### Which of the crystals of space group Cm has the wanted band gap

So here's the problem: of 17 crystals of space group Cm, which one has a band gap of 0.609 eV, to within 0.070 eV? We'll compute the band gap one candidate at a time, with PBE in GPAW 26.7.0.

Earlier calculations give us the formation energy for each candidate. They are collected here:

```
candidate     formation energy (eV/atom)
Ga2In3As5                        -0.2766
MgZn5Te6                         -0.5232
Si2GeSn2C3                        0.5585
MgZn5O6                          -1.6220
Mg3In2SiO8                       -2.2395
Si5Ge4SnC2                        0.2471
Al5InAs3P3                       -0.4930
Ga2In4Sb3As3                     -0.1737
Nb2AsP                           -0.8685
AlB4P5                           -0.3192
Mn2PF                            -0.8329
SrSiGe2S5                        -0.6213
Cs4SnPbSe6                       -0.8752
Mg3CdTe4                         -0.7729
KNaPt4Se3S3                      -0.6219
FeCoB                            -0.2759
ZnCdSn4O6                        -1.1800
```

Earlier results for crystals of space group Cm show that those with a higher formation energy mostly have a smaller band gap. That gives us a way to choose the next candidate. First we calculate KNaPt4Se3S3. The result is 0.982 eV. Too high. We go to a higher formation energy and take Ga2In3As5, whose formation energy is -0.2766 eV/atom. That gives 0.000 eV. If we draw a straight line through the last two points, the target sits at a formation energy near -0.4907 eV/atom. The closest remaining candidate is Al5InAs3P3, at -0.4930 eV/atom, which gives 1.507 eV. The linear estimate says a formation energy of about -0.3641 eV/atom. The best match left is AlB4P5, with -0.3192 eV/atom, and it comes out at 0.572 eV. That meets the target of 0.609 eV within the tolerance, so this crystal is the answer. The search took four runs.